This report tracks a search for the share of W replaced by Re that brings the lattice parameter c of W3MoO12 (P4mm) to 7.5289 Å within 0.0100 Å, using PBEsol in SIESTA. Runs are possible only at 0, 33.3, 66.7 and 100 %.

The first run, at 66.7 %, gives 7.5619 Å. This is too high, and one run does not show which way to go, so a second run follows at 33.3 %. It gives 7.7009 Å.

The change went the wrong way. Going to the other side, at 100 %, gives 7.5274 Å. The result meets the target of 7.5289 Å within tolerance, and the search is complete.

Runs to date, in order of execution:

| share replaced (%) | c (Å) |
|---|---|
| 66.7 | 7.5619 |
| 33.3 | 7.7009 |
| 100 | 7.5274 |